Among 15 crystals that contain phosphorus, the one with an effective electron mass of 0.40 mₑ, within 0.02 mₑ, was sought. The effective electron mass was calculated for one candidate at a time with PBE in GPAW. Values of the band gap, obtained in earlier calculations, are available for all candidates and are listed below.

| candidate | structure | band gap (eV) |
|---|---|---|
| Al7InP4N4 | Cm | 0.4 |
| B3P2N | Imm2 | 0.7 |
| AlGa2AsP2 | I-4m2 | 1.3 |
| BP | zinc blende | 1.2 |
| Sr2CdP2 | Ibam | 1.0 |
| AlPO4 | P3_221 | 5.5 |
| AlGa5As4P2 | R3 | 0.7 |
| AlIn2P3 | I-4m2 | 1.2 |
| Si2P2O | Cmc2_1 | 1.5 |
| Cs3PBr6 | Fm-3m | 2.6 |
| YGaP2 | P3m1 | 0.7 |
| Cs2AsPH4O8 | Pm | 4.1 |
| Mg2Ge2As3P | C2 | 0.8 |
| Li3Be4AgP4 | I4mm | 0.9 |
| Ba3ZnP2S | P4/mmm | 0.4 |

For crystals that contain phosphorus, earlier results indicate that the effective electron mass is mostly larger where the band gap is larger. This was taken into account when the candidates were chosen.

The search was begun with Sr2CdP2, for which 0.90 mₑ was obtained. Too high a result led to the choice of a crystal with a smaller band gap, namely Al7InP4N4 (0.4 eV), which yielded 0.22 mₑ. This result is too low, so a candidate with a larger band gap was taken next: Li3Be4AgP4, with a band gap of 0.9 eV. It gave 0.50 mₑ. A crystal with a smaller band gap was needed after this high value, and B3P2N, at 0.7 eV, was calculated, giving 0.40 mₑ. Since the result corresponds to the target of 0.40 mₑ, this crystal was taken as the one sought.